Among 12 sheets that contain cadmium, a crystal is sought whose ionisation energy is 8.03 eV ± 0.10 eV. Candidates are calculated one by one with HSE06@PBE in GPAW. All calculations use structures previously relaxed with r2SCAN+D3(BJ). The band gap of each candidate is known from earlier calculations and is listed below.

\begin{tabular}{lrr}
\hline
candidate & form & band gap (eV) \\
\hline
CdH2O2 & 2 layers & 3.640 \\
CdPbTe2 & single layer & 1.641 \\
MgCd2Cl6 & 2 layers & 5.336 \\
ZnCdH4O4 & single layer & 3.970 \\
Zn3CdCl8 & single layer & 5.743 \\
MgCdH4O4 & 2 layers & 4.101 \\
CdMoTeO6 & 2 layers & 4.573 \\
CdBr2 & turned 180°, Br over Cd & 4.176 \\
CdCl2 & turned 180°, Cl over Cl & 5.150 \\
CdI2 & single layer & 3.326 \\
CdGeBr6 & single layer & 2.610 \\
Cd2I3Cl & 3 layers & 2.891 \\
\hline
\end{tabular}

Among sheets that contain cadmium, a larger band gap has in earlier results mostly gone with a higher ionisation energy. The choice of candidates follows this rule.

Calculation begins with CdI2, which gives 6.88 eV. The result falls short of the target. The next candidate has a larger band gap: CdBr2 (4.176 eV), giving 7.97 eV. This crystal is the one sought, and the search ends after two runs.